# WSeS (P-3m1): finding the shear strain between [1-100] and [11-20] that gives a chosen mean nearest-neighbour distance

This section determines the shear strain between [1-100] and [11-20] at which WSeS (P-3m1) attains a mean nearest-neighbour distance of 2.441 Å, with a tolerance of 0.001 Å. All runs use PET-OMat-S+D3(BJ) in UPET. Only the settings 0, +1.5, +3 and +4.5 % can be computed.

The first run, at 0 %, gives 2.451 Å. With the first run at the edge of the range and its value too high, one side of the range is closed. The next run is at +1.5 %. Its value is 2.446 Å.

A straight line through the last two runs reaches the target at about +3.0 %. The nearest available setting is +3 %, and it gives 2.441 Å. The result falls within the tolerance around the target. The search is complete after three runs.